We searched for the pressure that brought the change in volume per atom of ScAuSn2O6 (Pmm2) to -5.124 %, within 0.400 %, using PBEsol calculations performed with VASP. The grid of settings comprised 2.5, 5, 7.5 and 10 GPa only.

The initial setting was 2.5 GPa, giving -2.515 %. The starting run was made at the end of the available range, and its value was too high. Only settings on one side were left, and 7.5 GPa was tried next. It gave -8.215 %. The straight line through the previous two runs crossed the target at about 4.8 GPa. At 5 GPa, the setting nearest to this, the value was -4.925 %. The value was within the tolerance, and the search was complete after three runs.

The following table summarizes every run carried out for this section, in chronological order.

```
pressure (GPa),change in volume (%)
2.5,-2.515
7.5,-8.215
5,-4.925
```